The goal is the strain along [001] under uniaxial stress at which Ta3NbC4 (C2/m) has a volume per atom of 11.205 Å³, to within 0.004 Å³. Runs use r2SCAN in VASP 6.6.1. Only the settings -0.5, 0, +0.5 and +1 % are available for runs.

At +1 %, the calculation gives 11.233 Å³.

Stretching a crystal usually gives it more volume. With the value so far too high, the search continues at +0.5 %, which yields 11.204 Å³. With this result inside the tolerance, the search is complete.